Crystals that contain gallium: selection by maximum zone-centre phonon frequency without LO shift

Which of 9 crystals that contain gallium has a maximum zone-centre phonon frequency without LO shift of 755.74 cm⁻¹, within 20.00 cm⁻¹? To answer this, the maximum zone-centre phonon frequency without LO shift is calculated for one candidate at a time with PET-OMAD-S+D3(BJ) in UPET. The table below gives the mean atomic mass of each candidate, which is available in advance.

```
candidate         mean atomic mass (u)
YScGaN3 (P3m1)                    40.9
Ga2InP3 (P3m1)                    57.9
Ga2InSb3 (P3m1)                  103.3
GaSb (wurtzite)                   95.7
AlGa3P4 (R3m)                     45.0
Sc2AlGaN4 (P3m1)                  30.3
Ga2InAs3 (P3m1)                   79.8
YGa5N6 (P3m1)                     43.5
Al2GaIn2N5 (R3m)                  42.3
```

Guided by earlier results for crystals that contain gallium, in which a higher mean atomic mass mostly came with a lower maximum zone-centre phonon frequency without LO shift, the search picks its candidates accordingly.

The search starts with Al2GaIn2N5, whose maximum zone-centre phonon frequency without LO shift is found to be 805.85 cm⁻¹. Because the last result is too high, YGa5N6 is chosen next for its higher mean atomic mass, 43.5 u. It yields 751.62 cm⁻¹. Since its value falls within the tolerance, this crystal is the one sought.